The question is at which biaxial strain in the (001) plane the volume per atom of TiSi2O6 (C222) reaches 15.53 Å³, within 0.02 Å³. Calculations with r2SCAN in VASP answer it. Only the settings -1.5, -0.75, 0, +0.75 and +1.5 % are available for runs.

The first setting is +0.75 %. It yields 15.70 Å³. The current value is too high. It is known that stretching a crystal usually gives it more volume. The next setting is chosen on that basis. The run uses −0.75 %. It gives 15.53 Å³. The condition is fulfilled. No further runs are needed.